## The pressure required for a given lattice parameter a of KYS2 (R-3m)

Calculations with r2SCAN in VASP are used to find the pressure at which the lattice parameter a of KYS2 (R-3m) comes to 3.9557 Å, allowing a deviation of 0.0060 Å. The available settings are restricted to 0, 2, 4 and 6 GPa, and no intermediate values can be computed.

The search begins at 0 GPa, where the value obtained is 4.0417 Å. The next run uses 4 GPa and gives 3.9575 Å. This setting was chosen because the value so far was too high, and pressure usually shortens the lattice parameters. The result is thus close enough to the target, and the search is complete after two runs.